At what share of Sn replaced by Zr does the formation energy of GeSn4C3 (P-43m) come to 0.577 eV/atom, within 0.050 eV/atom? Calculations with PET-MAD-S 1.6 in UPET provide the answer. Only a fixed set of settings could be run, namely 0, 25, 50, 75 and 100 %.

The starting point was 0 %, where the value came out as 0.768 eV/atom. Since the first result, taken at the outermost setting, was too high, only one direction was left to explore. The next run used 50 % and returned 0.339 eV/atom. From a straight line through the previous two runs, I estimated about 22 %. The nearest setting available was 25 %, where the value came out as 0.557 eV/atom. This falls within the tolerance, and the search was complete.